### Finding the pressure that gives InAuTeSe (P3m1) a chosen mean nearest-neighbour distance

The goal is to find the pressure that gives InAuTeSe (P3m1) a mean nearest-neighbour distance of 2.6029 Å, within 0.0030 Å. Calculations with PBE+D3 in SIESTA 5.4.2 are used for this. The calculations can only be done at 0, 2, 4 and 6 GPa.

The search begins at 0 GPa. Here the result is 2.6688 Å.

So far the result is too high. Since pressure usually brings the atoms closer together, the next setting should be 4 GPa. The run with 4 GPa gives 2.6208 Å.

I drew a straight line through the last two results. It meets the target at about 5.5 GPa. The nearest setting is 6 GPa, which gives 2.6037 Å.

The result matches 2.6029 Å within the tolerance. So the search stops after three runs.